Calculations with PBEsol in VASP were run for Ba2ZrSnO6 (P4/mmm) to find the strain along [001] under uniaxial stress giving a static permittivity of 33.99, within 0.30. Only the settings -1.5, 0, +1.5 and +3 % were accessible to the calculations.

Starting at +3 %, the calculation returned 42.91.

The first result, obtained at the end of the available range, was too high. Only one direction was left to search, and +1.5 % was tried next. It gave 36.72.

The result improved but still missed the target, so the search moved further, to 0 %, giving 33.97.

With this result inside the tolerance, the search was complete after three runs.

From interpolation between the runs, the setting for exactly 33.99 was estimated at about +0.01 %.